We want the strain along [0001] under uniaxial stress at which Al2O3 (R-3c) has a minimum optical phonon frequency of 296.1 cm⁻¹, to within 0.7 cm⁻¹, and we find it with PET-OMAD-S calculations in UPET. The possible settings are 0, +0.8, +1.6 and +2.4 %. Runs at other values are not an option.

The search opens at 0 %, with a result of 305.4 cm⁻¹. The opening run sat at one end of the range of settings, and its value was too high. With only one direction left to explore, we move to +0.8 %, which produces 301.0 cm⁻¹. On a straight line through the last two points, the target sits at about +1.69 %. The closest setting available is +1.6 %, with a result of 296.4 cm⁻¹. This meets the target of 296.1 cm⁻¹ within the tolerance, so no further runs are needed. In all, the search took three runs.